### Which biaxial strain in the (0001) plane gives the wanted band gap for BN (wurtzite)

The task is to find the biaxial strain in the (0001) plane at which the band gap of BN (wurtzite) reaches 5.108 eV, within 0.020 eV. Calculations with PBE in GPAW answer it. The search is limited to -2.4, -1.2, 0, +1.2 and +2.4 %. Runs cannot be made at any other setting.

At 0 %, the first calculation gives 5.215 eV. The value is above the target. One run does not show which way to go. So a second run is made at -1.2 %, giving 5.106 eV. This lies within the tolerance. The search took two runs.